Screening crystals with the zinc-blende structure by estimated Vickers hardness

Using SevenNet-l3i5 in SevenNet, I calculated the estimated Vickers hardness for one candidate at a time, to find which of 8 crystals with the zinc-blende structure reaches 10.0 GPa within 0.1 GPa.

As a starting point, here are the bulk moduli of the candidates from earlier calculations.

| candidate | bulk modulus (GPa) |
|---|---|
| InSb | 37.7 |
| AlSb | 46.1 |
| SnC | 129.5 |
| InP | 64.5 |
| GaSb | 24.5 |
| GaAs | 60.5 |
| AlAs | 64.5 |
| GeSn | 54.8 |

For crystals with the zinc-blende structure, earlier results indicate that the estimated Vickers hardness is mostly higher where the bulk modulus is higher. The choice of candidates followed this.

The search began with GaSb, which gave 2.6 GPa. This value is too low. A higher bulk modulus was called for, so I chose SnC, at 129.5 GPa, which gave 10.0 GPa. That result identifies the crystal I was looking for, and no further candidates were examined.